### Searching crystals with the rock-salt structure for a chosen band gap

Which of 13 crystals with the rock-salt structure has a band gap of 4.69 eV, within 0.20 eV? To answer this, we calculate the band gap with HSE06@PBE in GPAW, one candidate at a time. Before these calculations, the structures had been relaxed with another method, PBEsol.

For each candidate we already know the mean atomic mass, as the following table shows.

| candidate | mean atomic mass (u) |
|---|---|
| TlCl | 120 |
| TlF | 112 |
| CaS | 36 |
| RbF | 52 |
| BeO | 13 |
| NaF | 21 |
| SrTe | 108 |
| ZnO | 41 |
| CsBr | 106 |
| KCl | 37 |
| TlBr | 142 |
| KH | 20 |
| AgI | 117 |

For crystals with the rock-salt structure, a higher mean atomic mass has mostly gone together with a smaller band gap in earlier results. We use this to decide which candidate to try.

We begin with SrTe. Its band gap comes out as 2.40 eV. Below the target: a lower mean atomic mass is needed, and ZnO, at 41 u, gives 2.74 eV. As the value falls short of the target, a crystal with a lower mean atomic mass is chosen next. This is BeO, at 13 u, and the result is 10.35 eV. A linear estimate from the two most recent results suggests a mean atomic mass of roughly 34 u. The closest candidate left is CaS, at 36 u, which yields 3.51 eV. That is too low, so the next candidate should have a lower mean atomic mass: KH, at 20 u. It gives 4.48 eV. After five runs, it is worth taking stock. The rule behind the search, together with the values computed so far, places the wanted mean atomic mass between 13 u and 20 u. None of the candidates left to try has a value in that interval, so the search stops at this point. Of the crystals computed, KH came closest, at 4.48 eV.